The task is to find the pressure at which the density of Na3TaNb2O9 (P-3m1) reaches 5.28 g/cm³, to within 0.02 g/cm³. Calculations with PET-OMat-S in UPET are used to answer it. The settings that can be calculated are 0, 5, 10 and 15 GPa. Values in between cannot be run.

We began at 15 GPa, which gives 5.39 g/cm³. The value so far is too high. Since pressure raises the density, the next setting is 5 GPa, on the side this indicates. It gives 5.15 g/cm³.

On a linear estimate the target lies at roughly 10.4 GPa, so the next run was at 10 GPa. It gives 5.28 g/cm³. This is within tolerance of the target, so the search ends after three runs.